## Searching antimony-doped crystals for a target substitution energy

Among 11 antimony-doped crystals, we search for one with a substitution energy of 4.249 eV within 0.100 eV. Candidates are computed one by one using PBEsol in Quantum ESPRESSO. Previously calculated values of the change in volume per atom for all candidates are collected in the table that follows.

```
candidate	crystal structure	defect	change in volume (%)
Zn2SiO4	I-42d	Sb-doped, cell of 28 atoms	5.1
HgTe	zinc blende	Sb-doped, cell of 32 atoms	-0.5
NiPt5SiGe3	Amm2	Sb-doped, cell of 30 atoms	1.7
SiGeSn2O8	Cmmm	Sb-doped, cell of 48 atoms	2.5
Ge3Pb	P-4m2	Sb-doped, cell of 32 atoms	0.2
NaPN2	I-42d	Sb-doped, cell of 32 atoms	5.0
CdSnO3	R32	Sb-doped, cell of 30 atoms	0.9
YRu2Si2	I4/mmm	Sb-doped, cell of 25 atoms	2.5
CrO2	P4_2/mnm	Sb-doped, cell of 24 atoms	3.9
Be3CdSe3S	R3m	Sb-doped, cell of 32 atoms	2.5
GaIn2As3	P3m1	Sb-doped, cell of 36 atoms	1.2
```

The choice of candidates relies on a trend from earlier results for antimony-doped crystals: a larger change in volume per atom mostly goes with a higher substitution energy.

Starting with Sb-doped HgTe yields 0.662 eV.

Next is Sb-doped YRu2Si2, whose change in volume per atom of 2.5 % is larger. Its result is 1.345 eV.

Since the value is too low, Sb-doped Zn2SiO4 is tried next, having a larger change in volume per atom of 5.1 %. It yields 6.210 eV.

Following a straight line through the last two results points to a change in volume per atom of roughly 4.1 %. The nearest candidate, Sb-doped CrO2 with 3.9 %, gives 1.864 eV.

Linear estimation from the latest pair suggests a change in volume per atom near 4.6 %, so Sb-doped NaPN2 (5.0 %) is next, yielding 4.202 eV.

This crystal is the one sought, and the search ends after five runs.